### Searching crystals of three elements for a target shear modulus

The shear modulus of 11 crystals of three elements is not yet known. One with 55.3 GPa, within 2.0 GPa, is wanted. They are calculated one at a time with SevenNet-l3i5 in SevenNet 0.13.0. The volume per atom of each candidate is known from earlier calculations. The table lists it.

| candidate | volume per atom (Å³) |
|---|---|
| NbVW2 (C2/m) | 15.92 |
| YTaO4 (Cmmm) | 13.66 |
| Ti3Co2Si3 (Cmcm) | 13.58 |
| HfMoN2 (C2/m) | 11.16 |
| TaNb5Fe7 (R3m) | 14.22 |
| Zn6Se5S (R3) | 23.13 |
| CoIrRu2 (I4/mmm) | 13.44 |
| Hf3WO8 (Immm) | 12.70 |
| NbVW2 (Cm) | 15.94 |
| PdPtSi (P-62m) | 14.75 |
| PdPtSi (half-Heusler) | 15.69 |

For crystals of three elements, earlier results link volume per atom and shear modulus. A larger volume per atom usually comes with a lower shear modulus. The next candidate is chosen on this basis. The search starts with YTaO4, whose shear modulus is 72.2 GPa. This is above the target. A candidate with a larger volume per atom is needed, and NbVW2 (Cm) (15.94 Å³) is chosen. It gives 53.6 GPa. This is the crystal sought. The search took two runs.